Calculations at the PBE level in the unnamed plane-wave code were used to locate the biaxial strain in the (001) plane at which ScAlIn2N4 (P2/m) attains a volume per atom of 11.73 Å³, to within 0.03 Å³. Runs can be carried out only at -2, -1, 0, +1 and +2 %, with no intermediate settings.

The search starts at 0 % with a result of 11.54 Å³. It is known that stretching a crystal usually gives it more volume. As the value reached so far is too low, the search moves to the side this points to, where +1 % gives 11.71 Å³. The result lies close enough to 11.73 Å³ to fall within the tolerance, and no further runs are needed.